Calculations at the HSE06@PBE level in GPAW are used here to find, one by one, which of 10 crystals of space group P3m1 has a band gap of 2.625 eV, within 0.050 eV. Relaxation of the structures had been done with PBE before this step. The table gives the known mean atomic mass of every candidate.

```
candidate    mean atomic mass (u)
Zn4SeS3                        55
Zn2CdHgSe4                     95
Al7GaN8                        23
Ca3Se2S                        52
Mg2Zn4Se5S                     61
Mg3Zn2CdSe6                    66
CaZrSeC                        56
Mg3Zn2CdO6                     34
Be3HgS4                        44
Mg3Zn2CdS6                     42
```

For crystals of space group P3m1, earlier results indicate that band gap mostly falls where mean atomic mass is higher. The search uses this to pick candidates.

For the first candidate, Zn2CdHgSe4, the band gap comes out at 0.877 eV.

Too low. Next is CaZrSeC, whose mean atomic mass of 56 u is lower, with a result of 2.054 eV.

Joining the last two results by a straight line gives a mean atomic mass of about 37 u. Mg3Zn2CdO6, with 34 u, is nearest among those left and yields 2.152 eV.

The value lies below the target. A candidate with a lower mean atomic mass is needed. Al7GaN8, at 23 u, gives 4.696 eV.

With four runs completed, the search comes to an end without finding the wanted crystal. Both the results and the rule behind the search point to a mean atomic mass between 23 u and 34 u. Among the candidates not yet computed, none has a value in that interval. The best result remains Mg3Zn2CdO6's, with 2.152 eV.